We are given 15 crystals of two elements. We look for one whose Debye temperature equals 380.49 K to within 10.00 K. Each candidate is calculated separately with MEAM in LAMMPS. Before starting, we collect the mean nearest-neighbour distance of each candidate. These results come from earlier calculations and appear in the table below.

| candidate | mean nearest-neighbour distance (Å) |
|---|---|
| CrCo3 (R-3m) | 2.496 |
| Co5Cu (P-6m2) | 2.495 |
| CoNi3 (Cmmm) | 2.491 |
| Fe3Ni (Fm-3m) | 2.474 |
| Co7Ni (Fm-3m) | 2.498 |
| Si7C (P-43m) | 2.169 |
| FeNi2 (I4/mmm) | 2.474 |
| AlCo (CsCl type) | 2.476 |
| Cu5Pt (C2/m) | 2.564 |
| FeCo3 (C2/m) | 2.483 |
| Fe2Ni (I4/mmm) | 2.523 |
| Mn3Fe5 (Im-3m) | 2.494 |
| CoNi2 (C2/m) | 2.490 |
| AlPt (R-3m) | 2.594 |
| CoCu3 (Pmmm) | 2.529 |

We can use a trend found in earlier results for crystals of two elements. In these crystals, the Debye temperature is mostly lower where the mean nearest-neighbour distance is larger. That guides our choice. The first candidate is Co7Ni. Its Debye temperature comes out as 483.63 K. The result exceeds the target. The next candidate should have a larger mean nearest-neighbour distance. We take AlPt, whose mean nearest-neighbour distance is 2.594 Å, and obtain 265.19 K. We draw a straight line through the last two results. It reaches the target near a mean nearest-neighbour distance of 2.543 Å. The closest candidate left is CoCu3 (2.529 Å), which gives 378.60 K. The value matches the target within the tolerance. This crystal is the one sought, found after three runs.